At what thickness of a film with (111) faces does the work function of Al3Rh (Cu3Au type) reach 4.721 eV, within 0.020 eV? To be settled by WC calculations in GPAW 26.7.0. Structures were relaxed beforehand with PBEsol. Calculations are limited to the settings 4.4, 8.9, 13.3 and 17.7 Å.

Starting at 17.7 Å gives 4.316 eV.

A value below the target at the end of the range leaves only one direction open. The run with 13.3 Å comes next and gives 4.357 eV.

Not there yet, though the trend is right. The run at 8.9 Å gives 4.415 eV.

The change was in the right direction but too small. Continued to 4.4 Å, which gives 4.726 eV.

This is close enough to 4.721 eV, so the search ends here, after four runs.